Calculations with r2SCAN in the unnamed code are used to answer one question: at which isotropic strain does HfO2 (P2_1/c) reach a shortest interatomic distance of 2.059 Å, within 0.003 Å? The choice is restricted. Runs are possible at -2.89, -0.52, 0, +0.84 and +2.18 %, and not at values in between.

The search begins at 0 %, and this run gives 2.041 Å. Here the result is too low. Since stretching the lattice lengthens the bonds, we can tell where to look rather than guess. The next run uses +0.84 %, and it yields 2.051 Å.

The last step went the right way but not far enough. The next run goes further, to +2.18 %, and gives 2.065 Å. The search ends without a match. The results for +0.84 % and +2.18 % bracket 2.059 Å, yet neither falls within the tolerance. We keep +2.18 % as the closest, at 2.065 Å. A linear estimate places the target near +1.61 %.

For reference, all of these runs are collected in the table that follows. They appear in the order in which they were carried out.

```
strain (%),shortest distance (Å)
0,2.041
0.84,2.051
2.18,2.065
```